Here's the question: at which pressure does the density of Sr2RhO4 (I4/mmm) reach 6.5 g/cm³, to within 0.1 g/cm³? We answer it with PBEsol calculations in VASP. Our options for the calculation are 0, 5, 10 and 20 GPa. Any answer has to be one of these.

Starting with 5 GPa, the result is 6.2 g/cm³. Here is the reasoning. The value is too low, and pressure raises the density. Following that, we pick 20 GPa and get 6.7 g/cm³. From a linear estimate based on the last two runs, the target should be near 14.0 GPa, so the next run is at 10 GPa, the nearest available, giving 6.4 g/cm³. Here the result is inside the tolerance, and the search is done after three runs.